At which share of In replaced by Ga does the lattice parameter a of AlIn2As3 (Pm) reach 7.282 Å, within 0.020 Å? Calculations with PBEsol in GPAW 26.7.0 are used to find it. The choice of setting is restricted to 0, 25, 50, 75 and 100 %.

A first calculation at 50 % yields 7.121 Å. Since one run cannot show the direction, and the value is below the target, the next run is at 75 %. It yields 7.044 Å. The result moved further from the target, so the setting is changed the other way, to 0 %. It gives 7.271 Å. This matches the target within tolerance. Three runs in total.